### The mean nearest-neighbour distance of GaP (zinc blende) as a function of biaxial strain in the (001) plane

The aim here is to find the biaxial strain in the (001) plane that gives GaP (zinc blende) a mean nearest-neighbour distance of 2.3437 Å, within 0.0010 Å. I ran the calculations with PBEsol in Quantum ESPRESSO. The settings are limited to -1.6, -0.8, 0, +0.8 and +1.6 %, so any run has to use one of them.

I began with a run at 0 % and got 2.3540 Å.

The value so far is too high. Since stretching a crystal usually moves its atoms apart, I moved to -0.8 %, which gave 2.3471 Å.

The direction was right, but the step was too short, so the next run was at -1.6 %. It gave 2.3406 Å.

This search ended without a match. -1.6 % and -0.8 % are next to each other among the available settings, and their results enclose 2.3437 Å, yet both fall outside the tolerance. I record -1.6 % as the closest, with 2.3406 Å. Interpolating linearly between them puts the target at about -1.22 %.